Finding a crystal with a set formation energy among crystals that contain niobium

Using PBE+D3(BJ) in VASP, calculate the formation energy of 10 crystals that contain niobium one by one until one comes to -0.935 eV/atom within 0.030 eV/atom. Mean nearest-neighbour distance for each candidate, from earlier calculations:

| candidate | structure | mean nearest-neighbour distance (Å) |
|---|---|---|
| NbWMo2Se8 | P-6m2 | 2.5463 |
| NbCoS4 | P-6m2 | 2.3488 |
| Nb2CS2 | P-3m1 | 2.3264 |
| NbBiI | P3m1 | 2.8639 |
| NbVSn2Te8 | P2/m | 2.8452 |
| NbAlBr2N2 | Pm | 2.1880 |
| Nb2W2SeS7 | P3m1 | 2.4457 |
| NbSbS4 | Cm | 2.4813 |
| NbAgP2Se6 | C2 | 2.3305 |
| Nb4Te3Se5 | P3m1 | 2.6421 |

Earlier results for crystals that contain niobium show that those with a larger mean nearest-neighbour distance mostly have a higher formation energy. Used this to choose the next candidate. Started with NbWMo2Se8. Its formation energy comes out at -0.682 eV/atom. Going to a smaller mean nearest-neighbour distance because the value is too high: NbCoS4, mean nearest-neighbour distance 2.3488 Å, result -0.724 eV/atom. Result above target. Next candidate NbAlBr2N2, whose mean nearest-neighbour distance of 2.1880 Å is smaller. It gives -0.930 eV/atom. This is the crystal sought (target -0.935 eV/atom). Search stopped after three runs.